Here we search among crystals. There are 16 crystals of four elements to choose from. We want a mean nearest-neighbour distance of 2.08 Å (within 0.03 Å). Each calculation uses GPAW with PBEsol and covers one candidate.

We already know the mean atomic mass for every candidate. Here it is:

| candidate | mean atomic mass (u) |
|---|---|
| MnCu2SnS4 (I-42m) | 54 |
| GaCuTeS (Amm2) | 73 |
| Ta2Al12WMo (Pmmm) | 60 |
| KAl2TlH8 (Cmmm) | 25 |
| SnPbPCl (P2/m) | 98 |
| ZrHfCo4Ge4 (Cmmm) | 80 |
| InNiAuPd (P3m1) | 119 |
| YAgTeS (R3m) | 89 |
| Zn3Ge3B2C2 (P-6m2) | 46 |
| Mg3TeSeS (Imm2) | 52 |
| ZnNiAuRh (F-43m) | 106 |
| Al2GaAg3S6 (P31m) | 53 |
| SrVNiAs2 (I-4m2) | 69 |
| CsRbSnI6 (I-4m2) | 122 |
| GaInSeS (P2_1) | 74 |
| Si3Ge6Sn2Pb (Cm) | 80 |

Among crystals of four elements, a higher mean atomic mass mostly goes with a larger mean nearest-neighbour distance. This guides our choice.

We start with InNiAuPd. The result is 2.65 Å. Too high, so the next pick has a lower mean atomic mass. That is GaCuTeS, at 73 u, and it comes out at 2.37 Å. A linear estimate from the last two results points to a mean atomic mass near 25 u. The closest remaining candidate is KAl2TlH8, with 25 u. Its result is 1.89 Å. A linear estimate gives a mean atomic mass of about 44 u. We choose Zn3Ge3B2C2, whose mean atomic mass of 46 u is the closest remaining. The calculation gives 2.08 Å. That is our crystal. In total we made four runs.